The aim is the share of Zn replaced by Mg at which ZnSe (zinc blende) has a density of 3.2 g/cm³, within 0.1 g/cm³. Runs with PBEsol in CP2K are used to find it. The available settings are limited to 0, 25, 50, 75 and 100 %.

At 0 %, the first result is 5.3 g/cm³. With the extreme setting, the first result was too high. The search therefore continued on the one remaining side with 25 %, which gave 4.7 g/cm³. The change was in the right direction but too small. Going further, to 50 %, gives 4.1 g/cm³. Since the target was not yet reached, the search goes further to 75 %, which gives 3.6 g/cm³. A linear estimate points to roughly 95 %, so the next run is at the nearest setting, 100 %. It gives 3.2 g/cm³. The value is close enough to the target, so no further run is needed. The search took five runs.